This search finds the biaxial strain in the (010) plane that gives SrCu2N2 (P2/m) an in-plane stress of -2.5 GPa, within 0.2 GPa. Each run is a PBE calculation in the unnamed code. Calculations are available only at -1.5, -0.75, +0.75 and +1.5 %.

At +0.75 %, the first run yields 1.2 GPa. So far the result is too high. Because more stretching needs more tensile stress, the search moves to -0.75 %. The result there is -1.3 GPa.

The linear estimate from the last two runs is about -1.47 %. The closest setting available is -1.5 %, which gives -2.6 GPa. The result lies close enough to -2.5 GPa, within the tolerance, and the search is complete.